## Matching a target effective electron mass within a set of crystals that contain selenium

The question is which of 10 crystals that contain selenium has an effective electron mass of 0.045 mₑ, within 0.004 mₑ. The effective electron mass is calculated for one candidate at a time with HSE06 in the unnamed code.

From earlier calculations, the band gap of each candidate is already known:

```
candidate,structure,band gap (eV)
CuAgHgSnSe4,I-4,0.3
MgCd3Se4,P-43m,2.0
ZnBiAsSe,R3m,0.6
TlCu2BSe4,I-4,1.0
GaCu2BSe4,I-4,2.1
InCu2BSe4,I-4,1.8
Cd2SeO,P-4m2,0.8
AlCu2BSe4,I-4,2.6
GaAg2BSeS3,P1,2.5
Pb2TeSe,P4/mmm,0.5
```

To choose the next candidate, it helps that for crystals that contain selenium a larger band gap has mostly gone with a larger effective electron mass in earlier results.

For the first calculation I took TlCu2BSe4. The result is 0.113 mₑ. Since the result is too high, I moved to a crystal with a smaller band gap, namely CuAgHgSnSe4 (0.3 eV), which gives 0.045 mₑ. So this is the one, and the search ends after two runs.